The candidates are 15 crystals that contain barium. The goal is a formation energy of -2.63 eV/atom, within 0.10 eV/atom. We calculate the formation energy of one candidate after another, with SevenNet-0 in SevenNet. Each candidate has a known mean nearest-neighbour distance from earlier calculations. See the table.

\begin{tabular}{lrr}
\hline
candidate & structure & mean nearest-neighbour distance (Å) \\
\hline
Ba3ZrSn2O9 & P4/mmm & 2.27 \\
BaZr2PbO6 & Pmm2 & 2.21 \\
Ba4PbO5 & I4/mmm & 2.69 \\
BaSr2Nb3O9 & P4/mmm & 2.22 \\
Ba3InCdSb4 & Cm & 3.16 \\
CsBaH3 & cubic perovskite & 2.76 \\
BaCdAsF & P4/nmm & 2.75 \\
BaCaMg2Zn2 & Amm2 & 3.08 \\
Ba3Mg2ZnB3O9F3 & R3 & 1.77 \\
Ba3HfTi2O9 & P-3m1 & 2.19 \\
Ba4Zr2SnPbO12 & I4/mmm & 2.29 \\
Ba3Zr2Te7 & I4/mmm & 3.03 \\
BaSrHfSnO6 & F-43m & 2.25 \\
Ba2PbO4 & I4/mmm & 2.31 \\
BaSrHfSnO6 & P2/m & 2.23 \\
\hline
\end{tabular}

The rule for crystals that contain barium is simple. A larger mean nearest-neighbour distance mostly comes with a higher formation energy. So mean nearest-neighbour distance guides the search.

First candidate: Ba4PbO5. Result: -2.25 eV/atom. The result is above the target. We pick a crystal with a smaller mean nearest-neighbour distance. This is Ba4Zr2SnPbO12, at 2.29 Å. It gives -2.63 eV/atom. So this is the crystal we wanted. It meets -2.63 eV/atom.